### The share of Ag replaced by Cu at which BaAg2O2 (I4_1/amd) reaches a target formation energy

We want to find the share of Ag replaced by Cu at which the formation energy of BaAg2O2 (I4_1/amd) reaches -1.262 eV/atom, within 0.010 eV/atom. To answer this, we run calculations with PBEsol in Quantum ESPRESSO. The calculations are possible at 0, 25, 50, 75 and 100 % and at no other setting.

The first run, at 0 %, gives -1.154 eV/atom.

I start at one end of the range, and the result is too high. This leaves settings on one side only. With 50 %, the value becomes -1.269 eV/atom. This lies within the tolerance of the target, so the search ends after two runs.